**Search over biaxial strain in the (0001) plane for a target volume per atom in MgSiO3 (R-3)**

The target is a volume per atom of 8.677 Å³ for MgSiO3 (R-3), within 0.020 Å³. To find the biaxial strain in the (0001) plane that gives it, runs with PBEsol in SIESTA were made. Only the following settings are available for the runs: -3, -2, -1 and 0 %.

At 0 %, the first run gives 8.954 Å³.

It is known that stretching a crystal usually gives it more volume. As the current value is too high, the next setting is -1 %, and it gives 8.815 Å³.

Drawing a straight line through the last two results puts the target near -2.0 %, so the next run is at -2 %. It gives 8.677 Å³.

This lies within the tolerance, and the search ends here.